The search covers 13 crystals that contain arsenic and looks for a band gap of 1.5 eV within 0.1 eV. Each candidate is calculated in turn with MS2 in VASP 6.6.1. All calculations use structures relaxed earlier with PBE.

Candidates and their known mean atomic mass:

<table>
<tr><th>candidate</th><th>mean atomic mass (u)</th></tr>
<tr><td>Ga3In2As3P2 (Imm2)</td><td>72.55</td></tr>
<tr><td>MgHgAsBr (P3m1)</td><td>94.93</td></tr>
<tr><td>In3AsP2 (Imm2)</td><td>80.22</td></tr>
<tr><td>LiAsO2 (R-3m)</td><td>28.46</td></tr>
<tr><td>SrMnFeAsO6 (R3)</td><td>36.93</td></tr>
<tr><td>Ga4AsP3 (Cm)</td><td>55.84</td></tr>
<tr><td>CoHgAsBr (P3m1)</td><td>103.59</td></tr>
<tr><td>Hg2As3I (C2/c)</td><td>125.47</td></tr>
<tr><td>Ba2As2O5 (P2_1/c)</td><td>56.06</td></tr>
<tr><td>Ga2In2SbAs3 (Pm)</td><td>89.45</td></tr>
<tr><td>Al3Ga3Bi2SbAs3 (Cm)</td><td>87.88</td></tr>
<tr><td>Al2Ga3Sb2As3 (I-4m2)</td><td>73.14</td></tr>
<tr><td>Ga2In3Sb3As2 (R3m)</td><td>99.90</td></tr>
</table>

In earlier results on crystals that contain arsenic, mean atomic masses and band gaps mostly move in opposite directions, a higher mean atomic mass going with a smaller band gap. The search relies on this.

1. The first candidate is CoHgAsBr, with a band gap of 0.0 eV.
2. Since the value is too low, the next candidate is Ga4AsP3, whose mean atomic mass is lower (55.84 u). Result: 1.4 eV.

This crystal is the match, found after two runs.